Search over biaxial strain in its plane for a set mean nearest-neighbour distance of TiSe2 (single layer)

Target: a mean nearest-neighbour distance of 2.5616 Å for TiSe2 (single layer), within 0.0005 Å. To get there, the biaxial strain in its plane is changed and each run is calculated in GPAW with PBE. Calculations are limited to -0.5, 0, +0.5 and +1 %.

Beginning with 0 %, the value comes out at 2.5650 Å.

So far the value is too high. Known from physics: stretching a crystal usually moves its atoms apart. Next run uses -0.5 % and gives 2.5618 Å.

This meets the target of 2.5616 Å. Search ends.